For ReMoSe4 (single layer), the work function depends on the strain along the line at right angles to a shortest lattice vector under uniaxial stress. Runs with PBE in GPAW 26.7.0 are used to find where it equals 4.40 eV, within 0.01 eV. Calculations can be run only at the settings -1.6, -0.8, 0, +0.8 and +1.6 %.

Starting at 0 %, we obtain 4.33 eV.

The result lies below the target. A single run cannot reveal the trend, so the next run is at −1.6 %. The value there is 4.27 eV.

By a linear estimate, the target lies at about +1.87 %. The closest setting we can use is +1.6 %, which gives 4.39 eV.

This lies within the tolerance. The search ends here.

The following table gathers the runs just described. Their order is the order of execution.

```
strain (%)  work function (eV)
0                         4.33
−1.6                      4.27
1.6                       4.39
```